Matching a set work function within a group of films that contain niobium

Search over 11 films that contain niobium for a work function of 4.66 eV within 0.03 eV. Method: PBEsol in the unnamed plane-wave code, one candidate per run. Each candidate's mean nearest-neighbour distance, taken from earlier calculations, is listed below.

| candidate | crystal structure | film | mean nearest-neighbour distance (Å) |
|---|---|---|---|
| ZrNb3C4(11-20) | R-3m | 6.4 Å | 2.1208 |
| NbAl3(100) | I4/mmm | 5.8 Å | 2.6932 |
| Nb3S4(0001) | P6_3/m | 6.7 Å | 2.3835 |
| TaNbSe8(100) | P422 | 17.7 Å | 2.5702 |
| Ta2Nb3Si5C10(11-20) | – | 8 Å, Ta at the surface | 1.9002 |
| MgNb2S4(001) | Pnnm | 8.4 Å | 2.4184 |
| TaNb4Mo5(110) | P4/mmm | 9.0 Å | 2.7023 |
| TiNbB2(010) | Amm2 | 4.9 Å | 2.0299 |
| ZrHfNbN3(11-20) | P3m1 | 9.5 Å | 2.1289 |
| Nb8In(110) | I4/mmm | 20.8 Å | 2.7891 |
| Nb7Ru(100) | I4/mmm | 11.4 Å | 2.7243 |

Guide: for films that contain niobium, earlier results show a larger work function mostly where the mean nearest-neighbour distance is larger.

The first candidate is Nb7Ru(100), with a work function of 4.48 eV.

Too low, hence Nb8In(110), with mean nearest-neighbour distance 2.7891 Å, which is larger. It gives 4.65 eV.

The result meets 4.66 eV within the tolerance, and this crystal is the one looked for.